What pressure puts the lattice parameter b of Sc3In2N5 (Immm) at 4.500 Å? Within 0.010 Å is good enough. We try settings one by one with PET-OMat-S in UPET. Runs are possible at 0, 5, 10 and 20 GPa. That's the full list.

Let's begin at 0 GPa. We get 4.611 Å. Right now we are too high. Here is the physics: pressure usually shortens the lattice parameters. That points to 5 GPa. The result is 4.568 Å. Draw a straight line through the last two runs. It hits the target at about 12.9 GPa. The nearest setting we can use is 10 GPa. There we get 4.529 Å. We're closer, but not there yet. Keep going, to 20 GPa. That gives 4.464 Å. We cannot meet the target of 4.500 Å with any setting. The two neighbours 10 GPa and 20 GPa bracket it. Each one misses. The closer one is 10 GPa, at 4.529 Å. Straight-line interpolation gives about 14.5 GPa.

To sum up, here are all the runs in the order we made them.

```
pressure (GPa)  b (Å)
0               4.611
5               4.568
10              4.529
20              4.464
```